Calculations with PBE0@PBE in GPAW 26.7.0 are used to answer one question: at which thickness of a hydrogen-capped film with (110) faces does C (diamond) reach a band gap of 3.885 eV, within 0.030 eV? The atomic positions and cell shapes had already been relaxed with PBE. The present calculations start from those structures. Only a fixed set of settings can be run: 5.1, 8.8, 12.6 and 16.4 Å.

We start at 8.8 Å. The result is 3.495 eV. Too low. Since one run gives no direction, the next run is at 16.4 Å, and it yields 3.338 eV. We moved in the wrong direction. So the next run goes to the other side, to 5.1 Å, which gives 3.871 eV. The result lies within the tolerance, so no further runs are needed.

For reference, all of these runs are collected in the table that follows. They appear in the order in which they were carried out.

| thickness (Å) | band gap (eV) |
|---|---|
| 8.8 | 3.495 |
| 16.4 | 3.338 |
| 5.1 | 3.871 |